Search for a target Young's modulus among crystals of space group P6_3mc that contain sulfur

Using PBE+D3(BJ) in the unnamed plane-wave code, the Young's modulus is calculated for candidates from a set of 8 crystals of space group P6_3mc that contain sulfur, one after another, until one reaches 83.49 GPa within 3.00 GPa.

Values of the formation energy for the candidates are known from earlier calculations and are collected below.

| candidate | formation energy (eV/atom) |
|---|---|
| TiTeS | −0.966 |
| MoTeS | −0.599 |
| WTeS | −0.463 |
| GaInS2 | −0.634 |
| ReSeS | −0.264 |
| HfTeS | −1.087 |
| GaS | −0.736 |
| ReTeS | −0.106 |

The choice is guided by earlier results for crystals of space group P6_3mc that contain sulfur, in which a higher formation energy was mostly accompanied by a higher Young's modulus. The search begins with HfTeS, and the calculation gives 39.98 GPa. The value falls short of the target. The next choice is GaInS2, which has a higher formation energy of −0.634 eV/atom, and the calculation gives 46.05 GPa. This is too low, so the next candidate should have a higher formation energy: ReTeS, with −0.106 eV/atom. It gives 85.15 GPa. This is close enough to the target of 83.49 GPa, and the search among the crystals ends here.